The task is to find the pressure at which Ni7Si2Ge2 (P3m1) has a mean nearest-neighbour distance of 2.3128 Å, within 0.0020 Å, using MACE-MPA-0 in MACE. Calculations are available only at the following settings: 0, 3, 6 and 9 GPa.

The run at 0 GPa comes first and gives 2.3362 Å.

The result is too high, and because pressure usually brings the atoms closer together, the next setting is 6 GPa. It yields 2.3117 Å. The result meets the target of 2.3128 Å within the tolerance, so no further run is needed. The search took two runs.